Calculations with PET-OMat-S in UPET are used to identify which of 13 crystals of space group R-3m reaches a density of 6.5 g/cm³, within 0.3 g/cm³, by taking the candidates one at a time.

Each candidate's mean atomic mass, known beforehand, appears in the table that follows.

```
candidate  mean atomic mass (u)
Y4MgScRh2                  78.8
Cu4Pt                      89.9
Rb4Au7Sn2                 150.6
CuAg3I4                   111.8
Li3Nd2Ag                   69.5
KN3                        20.3
Bi2TeSe                   156.1
Zr3TiS8                    48.2
Al2Ni3P                    43.5
Rh4AsP                     86.3
CoNiRu2                    79.9
BaHgF4                     69.0
SiGe                       50.4
```

Earlier results for crystals of space group R-3m show that those with a higher mean atomic mass mostly have a higher density as well. This trend guides the choice of which candidate to try next.

Our first calculation is for Bi2TeSe, and it returns a density of 8.5 g/cm³. Because the last value is too high, the next candidate should have a lower mean atomic mass. CuAg3I4, at 111.8 u, is chosen and yields 6.7 g/cm³. Because this result meets the target of 6.5 g/cm³ within the tolerance, this crystal is the one the search was after.